Problem: find one of 14 crystals that contain strontium with a volume per atom of 25.887 Å³, allowing 0.700 Å³. Calculations use PBEsol in VASP 6.6.1, one candidate at a time.

The mean atomic mass is already known for each candidate:

```
candidate               mean atomic mass (u)
SrSiCO (P3m1)                             36
SrCeH6 (R-3m)                             29
BaSrSn2Se6 (Imm2)                         94
SrWSe4 (I4_1/a)                           98
SrLiGaP2 (I-4m2)                          45
SrSnBi2O6 (Fm-3m)                         72
BaSrNiSbO6 (F-43m)                        50
Sr6GeSnO2 (P4/mmm)                        75
SrAgSCl (P4/nmm)                          66
SrCdF4 (P4/mmm)                           46
SrAg3AuSb2 (R3m)                         122
SrLa3Bi2 (Immm)                          154
SrSn4 (Cmcm)                             112
Sr4TiNb2PbO12 (P4/mmm)                    49
```

Earlier results for crystals that contain strontium show that those with a higher mean atomic mass mostly have a larger volume per atom. This guides the choice of the next candidate.

For SrCeH6, the first candidate, the calculation gives 9.930 Å³. The result falls short of the target. We therefore choose SrSn4, whose mean atomic mass is higher (112 u), and obtain 27.840 Å³. A linear estimate based on the last two runs points to a mean atomic mass of about 103 u. SrWSe4, at 98 u, is the nearest remaining choice and gives 28.943 Å³. The result for SrWSe4 moved away from the target, against the rule of thumb. The mean atomic mass is therefore not the only factor. The search continues. Since the value is above the target, Sr6GeSnO2 follows, its mean atomic mass of 75 u being lower. It returns 25.816 Å³. The search therefore ends with this crystal.